This part of the work searches over biaxial strain in the (001) plane for Si3GeO8 (Cmmm) until its band gap matches 3.74 eV to within 0.01 eV, using PBEsol calculations in VASP. Runs are only possible at -0.5, 0, +0.5 and +1 %.

First up is the run at 0 %, which gives 3.85 eV.

Since the value is too high and one run can't show the direction, we checked +1 % as well, which gives 3.73 eV. We are now within the tolerance of the target, so no further runs are needed. In total the search took two runs.